At what pressure does the density of CrW3O12 (Cm) reach 6.087 g/cm³, within 0.040 g/cm³? Calculations with r2SCAN in VASP were used to find out. Bear in mind that we can only look at 0, 5, 10, 15 and 20 GPa, since those are the settings for which runs can be done here.

The search begins at 0 GPa, which gives 6.017 g/cm³. The value so far is too low. Since pressure raises the density, the next setting to try is 5 GPa, which gives 6.208 g/cm³. Neither 0 GPa nor 5 GPa gives a result within the tolerance, although these two neighbours enclose the target of 6.087 g/cm³. A straight line between their results reaches the target near 1.8 GPa. The best available setting is 0 GPa, which gives 6.017 g/cm³.